Which of 10 crystals of space group Pmmm has a transverse speed of sound of 2.753 km/s, within 0.030 km/s? The transverse speed of sound is computed one candidate at a time with PBEsol in the unnamed code. Earlier calculations give the mean nearest-neighbour distance of each candidate:

\begin{tabular}{lr}
\hline
candidate & mean nearest-neighbour distance (Å) \\
\hline
Ca3GeSe4 & 2.88 \\
TiCu2Mo & 2.58 \\
Ta2CoNi & 2.66 \\
Al4NiIr2Ru & 2.55 \\
Al4CoNi2Rh & 2.48 \\
PtIrWMo & 2.72 \\
Sr2ScMnO5F & 2.07 \\
VPdPt & 2.67 \\
AlCoNiIr & 2.56 \\
Al4NiPtIrRu & 2.53 \\
\hline
\end{tabular}

Among crystals of space group Pmmm, those with a larger mean nearest-neighbour distance have mostly had a lower transverse speed of sound in earlier results. That guides which candidate to try.

1. Starting with Ta2CoNi: 2.015 km/s.
2. Fell short. Next, Al4CoNi2Rh, whose mean nearest-neighbour distance is smaller at 2.48 Å, gives 3.535 km/s.
3. A straight line through the last two results puts the target at a mean nearest-neighbour distance of about 2.57 Å. Closest among those left is AlCoNiIr (2.56 Å), which gives 2.757 km/s.

It matches 2.753 km/s, which ends the search after three runs.